## Matching a set shear modulus within a group of crystals that contain indium

Which of 12 crystals that contain indium has a shear modulus of 56.58 GPa, within 3.00 GPa? The shear modulus is calculated for one candidate at a time, with SevenNet-l3i5 in SevenNet 0.13.0.

The mean nearest-neighbour distance of every candidate is known from earlier calculations. It is listed in the following table.

```
candidate           mean nearest-neighbour distance (Å)
In2SbP (R3m)                                      2.666
ScZn2GaIn2O8 (Pm)                                 2.021
Ga2In3As5 (C2)                                    2.553
Sc3In5N8 (P-4)                                    2.135
Ga4InAs5 (Imm2)                                   2.508
Ti3InN2 (P6_3/mmc)                                2.245
ScAl2InO6 (P-3m1)                                 1.941
Sc5InN6 (C2/m)                                    2.263
ScTaInC (P3m1)                                    2.442
In2Pd (P4/mmm)                                    2.853
Nb6InSn (P-4m2)                                   2.732
Zr3Ti3In2C2 (P4mm)                                2.348
```

Earlier results for crystals that contain indium show that those with a larger mean nearest-neighbour distance mostly have a lower shear modulus. This trend guided the choice of candidates. The search begins with In2SbP, which gives 18.90 GPa. This is too low. A crystal with a smaller mean nearest-neighbour distance is next. This is Zr3Ti3In2C2, with a mean nearest-neighbour distance of 2.348 Å. It gives 55.77 GPa. The crystal meets the condition. The search took two runs.